Target: a mean nearest-neighbour distance of 2.4746 Å for ZnCd2Se2S (Cm), within 0.0010 Å. The setting to vary is the biaxial strain in the (100) plane. All runs use PBEsol in Quantum ESPRESSO 7.5. The search is limited to -2, -1, 0, +1 and +2 %. Runs cannot be made at any other setting.

The first run is at 0 %. It gives 2.4839 Å. The value so far is too high. It is known that stretching a crystal usually moves its atoms apart. The next setting is therefore -2 %. It gives 2.4710 Å. A straight line through the last two runs reaches the target at about -1.4 %. The nearest available setting is -1 %. It gives 2.4778 Å. Settings -2 % and -1 % are adjacent. One result lies above 2.4746 Å and the other below. Neither falls within the tolerance. The search stops here. The nearest result is 2.4778 Å, from -1 %. A straight-line estimate for the target is about -1.5 %.

This table repeats each run described above. The rows keep the original order.

```
strain (%)  mean nearest-neighbour distance (Å)
0                                        2.4839
-2                                       2.4710
-1                                       2.4778
```